Question: at which biaxial strain in the (10-10) plane does the mean nearest-neighbour distance of Ru7B3 (P6_3mc) reach 2.1511 Å, within 0.0010 Å? We answer it with calculations using PET-MAD-S 1.6 in UPET. The available settings are -2, -1, 0, +1 and +2 %. There are no runs at any other setting.

First run, at 0 %: 2.1396 Å.

Current value: too low. The physics says that stretching a crystal usually moves its atoms apart, so the next setting is +1 %, and it yields 2.1454 Å.

A straight line through the last two runs reaches the target at about +2.0 %. The nearest available setting is +2 %, which gives 2.1518 Å.

That is close enough to 2.1511 Å, within the tolerance, so the search ends after three runs.